At which shear strain between [0001] and [11-20] does the band gap of GaP (wurtzite) reach 1.357 eV, within 0.007 eV? We answer this with PBEsol calculations in GPAW. In this exercise, calculations are limited to 0, +1.8, +3.6 and +5.4 %.

The calculation at 0 % comes out at 1.377 eV. Our first run sat at the end of the range of settings, and its value came out too high. Only settings on one side remain, so we try +1.8 % next, which gives 1.360 eV. The result is within the tolerance, and the search is finished after two runs.